To find the crystal among 11 crystals that contain oxygen whose band gap is 1.615 eV, within 0.100 eV, the candidates were calculated one by one with VASP 6.6.1 at the BEEF-vdW level. Before these calculations, the structures of the crystals had been relaxed with a different method, HSE06. Since the mean atomic mass is already available for every candidate, it is given in the following table.

| candidate | mean atomic mass (u) |
|---|---|
| LaBiTeO2 (I4mm) | 101.50 |
| Ca2Ti2SO5 (Fmm2) | 28.79 |
| NaNbO3 (cubic perovskite) | 32.78 |
| CaTiO3 (I4/mcm) | 27.19 |
| SnO2 (Pbcn) | 50.24 |
| Ag2HgSiTeSe2O (Cm) | 93.24 |
| Sr3SiO (Pnma) | 61.39 |
| Ag2HgSiSe3O (Cm) | 87.17 |
| TiO2 (P6_3/mmc) | 26.62 |
| Ti3SiO8 (P3m1) | 24.97 |
| KNbO3 (cubic perovskite) | 36.00 |

Earlier results for crystals that contain oxygen show that those with a higher mean atomic mass mostly have a smaller band gap, and this trend was used to guide the choice of candidates. The search begins with NaNbO3, for which the calculation gives 1.779 eV. The result is too high, which points to a higher mean atomic mass. The next candidate is therefore KNbO3, with a mean atomic mass of 36.00 u, and it gives 1.645 eV. This meets the target of 1.615 eV within the tolerance, so the search ends with this crystal after two runs.